A screen of crystals of space group P6_3/mmc for a chosen Young's modulus

The search covers 9 crystals of space group P6_3/mmc. Target: a Young's modulus of 146 GPa, within 5 GPa. Each run is one SevenNet-l3i5 calculation in SevenNet for one candidate.

Here is the mean nearest-neighbour distance for each candidate, taken from earlier calculations.

| candidate | mean nearest-neighbour distance (Å) |
|---|---|
| Zn4AlInO7 | 1.982 |
| AlInSe3 | 2.587 |
| KCuAs | 2.760 |
| Al5Ni2 | 2.413 |
| Zn2Al2O5 | 1.937 |
| LiNi2Si | 2.351 |
| Ta2Al3Ir | 2.630 |
| Mo3SiC2 | 2.220 |
| MnPtGe | 2.608 |

Earlier results for crystals of space group P6_3/mmc show that a larger mean nearest-neighbour distance mostly goes with a lower Young's modulus. This guides the choice.

First candidate: Al5Ni2. Result: 101 GPa.

Too low. We move to a smaller mean nearest-neighbour distance and pick Mo3SiC2, whose mean nearest-neighbour distance is 2.220 Å. This gives 148 GPa.

The result is within the tolerance of the target. We have found the crystal.